Question: at which biaxial strain in the (001) plane does the density of ZnGeN2 (Pna2_1) reach 5.95 g/cm³, within 0.02 g/cm³? Calculations with PBEsol in VASP 6.6.1 are used to find out. We can set up runs at 0, +1.5, +3 and +4.5 % and at no other setting.

The first setting tried is +4.5 %, which gives 5.70 g/cm³. So far the value is too low. Known from physics: stretching a crystal usually lowers its density. Next run uses +1.5 % and gives 5.95 g/cm³. Close enough to 5.95 g/cm³. Stopped after two runs.